Matching a required minimum optical phonon frequency within a set of crystals of space group R3m

The task is to pick out, from 9 crystals of space group R3m, a crystal whose minimum optical phonon frequency is 24.8 cm⁻¹ within 6.0 cm⁻¹. Candidates are run one after another with PBE in VASP. Table of bulk moduli for the candidates, taken from earlier calculations:

```
candidate    bulk modulus (GPa)
TaNbMo3                   230.0
Al7As5P2                   71.4
Hg4Te3Se                   35.6
MgGeSeS                    56.2
Mg2BeCd2Te5                37.2
B2PN                      213.2
KNbO3                     100.0
BeHgS2                     62.9
MgSnN2                    113.9
```

Within crystals of space group R3m, earlier results suggest that a higher bulk modulus mostly means a higher minimum optical phonon frequency. Candidates picked with that in mind.

1. The first crystal calculated is TaNbMo3, giving 165.3 cm⁻¹.
2. That is above the target. Moved to a lower bulk modulus with MgSnN2, at 113.9 GPa. Result: 122.5 cm⁻¹.
3. Since the last result is too high, tried Mg2BeCd2Te5 (a lower bulk modulus, 37.2 GPa) and got 21.5 cm⁻¹.

This is the crystal sought (target 24.8 cm⁻¹). Search stopped after three runs.